For Ga4InSb5 (Cm), we look for the share of Ga replaced by Al that brings the band gap to 0.678 eV, allowing a tolerance of 0.100 eV. Each run is an LDA calculation in CP2K. Only the following settings can be computed: 0, 62.5, 75 and 100 %.

We begin at 100 %, which gives 0.851 eV. Too high at the first, end-of-range setting. That leaves settings on one side only. The next, 75 %, gives 0.360 eV. The search ends without a matching setting. The settings 75 % and 100 % are neighbours, and the target of 0.678 eV lies between their results, but neither result falls within the tolerance. The closer of the two is 100 %, with 0.851 eV. A straight line between the two results would reach the target at about 91 %.